At which biaxial strain in the (001) plane does the minimum direct gap of AlGa6Sb7 (Imm2) come to 0.600 eV, within a tolerance of 0.009 eV? Calculations with r2SCAN, carried out in VASP, are used to answer this. Runs were possible at -0.5, 0, +0.5 and +1 % only, and the discussion below is confined to these settings.

A first run is made at 0 %, yielding 0.575 eV. This value is below the target, and a single run does not reveal in which direction the setting should change. A second calculation is therefore made at +0.5 %, giving 0.496 eV. As the last step proved to be in the wrong direction, the search turns to -0.5 %, on the other side, where the value is 0.600 eV. The result at -0.5 %, 0.600 eV, lies within the tolerance of the target, so that three runs suffice.